The goal is a mean nearest-neighbour distance of 2.65 Å for HfSe2 (P2_1/c), within 0.01 Å. We vary the share of Hf replaced by Ti and calculate each setting with PBEsol in the unnamed code. The workflow accepts only 0, 25, 50, 75 and 100 % as settings, so the answer has to come from this list.

We begin with 50 %, which gives 2.57 Å. The result falls short, and a single run does not tell us which way to move. A run at 25 % gives 2.61 Å. The direction is right but the step falls short. A run at 0 % gives 2.65 Å. The result falls within the tolerance, and we stop after three runs.

All runs from this page appear in the following table in the order in which they were made.

| share replaced (%) | mean nearest-neighbour distance (Å) |
|---|---|
| 50 | 2.57 |
| 25 | 2.61 |
| 0 | 2.65 |